At what pressure does the lattice parameter a of Sr2AlSbO6 (Fm-3m) reach 7.754 Å, to within 0.010 Å? This is answered with a series of PBE calculations in VASP. Runs are possible at 0, 5, 10, 15 and 20 GPa and at no other setting.

We start at 0 GPa, which gives 7.859 Å. At this point the result is too high. It is known that pressure usually shortens the lattice parameters, so the search moves to 5 GPa, obtaining 7.781 Å.

The change was in the right direction but too small, so we go further, to 10 GPa, which yields 7.713 Å. No setting meets the tolerance. The target of 7.754 Å lies between the results for the neighbouring settings 5 GPa and 10 GPa, but neither is close enough. The nearer is 5 GPa, at 7.781 Å. A straight line between the two results reaches the target at about 7.0 GPa.